Out of 12 crystals that contain copper, we want the one with a formation energy of -2.0564 eV/atom, give or take 0.0700 eV/atom. Each candidate gets its own optB88-vdW run in SIESTA 5.4.2.

Here's the mean atomic mass of each candidate. That part is known already.

```
candidate     structure  mean atomic mass (u)
TaCu               C2/m                   122
CuAg3          P6_3/mmc                    97
Cu2O              Pn-3m                    48
SrCuO2           P4/mmm                    46
InCu2          P6_3/mmc                    81
Zr3Cu3AuPb2       P-62m                   120
CuBiCl4            C2/m                    69
Mg2ScCuS4         I-42m                    36
AlCu6Ge            Pmm2                    60
CoCuPt             P3m1                   106
Zr3Cu2Au2Pb2       Amm2                   134
NiCu2Pt          I4/mmm                    95
```

Here is a useful trend. Among crystals that contain copper, when the mean atomic mass is higher, the formation energy is mostly higher too. Earlier results show this. We follow it.

Let's begin with NiCu2Pt. We get -0.0516 eV/atom.

Above target. Next is SrCuO2, whose mean atomic mass is lower, at 46 u. We get -2.0579 eV/atom.

That matches -2.0564 eV/atom. This is the one. It took two runs.